Setting the mean nearest-neighbour distance of TaNbN2 (P-6) by adjusting the biaxial strain in the (0001) plane

At what biaxial strain in the (0001) plane does TaNbN2 (P-6) get a mean nearest-neighbour distance of 2.0422 Å, within 0.0030 Å? Calculations with PBEsol in GPAW 26.7.0 answer that. Settings other than -3, -1.5, 0, +1.5 and +3 % could not be run, so only those values are covered.

A first run at 0 % yields 2.0722 Å.

Here the physics helps: stretching a crystal usually moves its atoms apart. With the current value too high, the search moves to −3 %, giving 2.0402 Å.

With that, the target is met within tolerance and no further runs are needed.

Exactly 2.0422 Å would fall at about −2.81 %, interpolated between the runs.